### Screening crystals of space group R3m that contain phosphorus for a target lattice parameter a

Which of 13 crystals of space group R3m that contain phosphorus has a lattice parameter a of 3.9345 Å, within 0.0300 Å? This was determined by calculating the lattice parameter a of one candidate at a time in CP2K with PBE+D4.

For each candidate, the mean atomic mass is already available:

```
candidate   mean atomic mass (u)
In2AsP                      83.9
AlGaSbP                     62.4
GaTlP2                      84.0
Ga2AsP                      61.3
Hg2PBr                     128.0
Al4SbAsP2                   45.8
Al2AsP                      40.0
In4SbAsP2                   89.7
AlTlP2                      73.3
GaIn6As5P2                  85.4
GaBP2                       35.6
B4SbAsP2                    37.7
TlAuP2                     115.8
```

Previous results on crystals of space group R3m that contain phosphorus were used as a guide. For these, a higher mean atomic mass has mostly been accompanied by a larger lattice parameter a.

1. The search begins with TlAuP2. Its lattice parameter a comes out as 4.0606 Å.
2. As the result is above the target, In4SbAsP2 was chosen next for its lower mean atomic mass (89.7 u). This gives 4.3258 Å.
3. For In4SbAsP2, the result went the wrong way despite its mean atomic mass. Other factors besides mean atomic mass clearly play a part, so further candidates are calculated. To bring the result down, Al4SbAsP2 was tried, having a lower mean atomic mass of 45.8 u. It gives 4.0127 Å.
4. The value is too high. A candidate with a lower mean atomic mass, B4SbAsP2 at 37.7 u, was calculated next and yields 3.3644 Å.
5. From a straight line through the two most recent results, a mean atomic mass of about 44.8 u is expected to meet the target. Al2AsP, with 40.0 u, is nearest among those left and yields 3.9317 Å.

The search is complete: Al2AsP gives 3.9317 Å, after five runs in total.